At which pressure the band gap of FeC5O5 (C2/c) reaches 3.83 eV, within 0.01 eV, is determined below by a series of r2SCAN+D3(BJ) calculations in the unnamed plane-wave code. The available runs are restricted to the settings 0, 0.5, 1 and 1.5 GPa.

The initial run is made at 1 GPa and gives 3.80 eV. The result lies below the target. To establish the direction, a second calculation is carried out at 0.5 GPa, which yields 3.83 eV. This meets the target within the tolerance, and the search is concluded.